Using GPAW 26.7.0 and PBEsol, we search for the strain along [001] under uniaxial stress at which ScInCu2O4 (C2/m) reaches a volume per atom of 13.332 Å³ within 0.010 Å³. Calculations are available only at the following settings: 0, +1, +2 and +3 %.

A first calculation at 0 % returns 13.160 Å³. Recall that stretching a crystal usually gives it more volume. The value so far being too low, the next run takes +1 %, and the result is 13.226 Å³. A straight line through the last two runs reaches the target at about +2.6 %. The nearest available setting is +3 %, which gives 13.362 Å³. Now the target is bracketed by +1 % and +3 %. A run at +2 % yields 13.294 Å³. Between the neighbouring settings +2 % and +3 % lies the target, 13.332 Å³, but neither result is within the tolerance. The search therefore ends without a match. The closest is +3 %, giving 13.362 Å³. Interpolating in a straight line gives about +2.6 %.

Each run described so far appears in the following table, in order of execution.

```
strain (%)  volume per atom (Å³)
0                         13.160
1                         13.226
3                         13.362
2                         13.294
```